Candidates among crystals that contain titanium with a prescribed formation energy

To find a crystal with a formation energy of -0.4958 eV/atom (tolerance 0.1000 eV/atom) among 12 crystals that contain titanium, we calculated candidates individually with PBE in Quantum ESPRESSO.

For each candidate, the table below lists the mean nearest-neighbour distance from earlier calculations.

| candidate | structure | mean nearest-neighbour distance (Å) |
|---|---|---|
| TiTaNi4 | F-43m | 2.5190 |
| TiFePdSi2 | I-4m2 | 2.4217 |
| ZrTi3O8 | P3m1 | 1.8264 |
| TiTaSi2 | Cmmm | 2.5772 |
| TiGeO4 | F-43m | 1.7616 |
| Cs2TiWI6 | P-3m1 | 3.0616 |
| Hf2Ti3Mo3N8 | Pm | 2.1117 |
| TiH2 | I4/mmm | 1.9155 |
| Hf2TiMoSi4 | Pmmm | 2.6073 |
| Ti3VCN3 | Amm2 | 2.0968 |
| Ti3VO8 | C2/m | 1.9412 |
| SrTi2PbO6 | Cmcm | 2.1216 |

Among crystals that contain titanium, a larger mean nearest-neighbour distance has mostly gone with a higher formation energy in earlier results. The search was guided by this relation.

The first candidate, Hf2Ti3Mo3N8, gives a formation energy of -1.1552 eV/atom.

With the value below the target, we turned to TiFePdSi2, whose mean nearest-neighbour distance is larger at 2.4217 Å, giving -0.4511 eV/atom.

With this result within the tolerance, the crystal meets the target of -0.4958 eV/atom, and no further candidates were examined.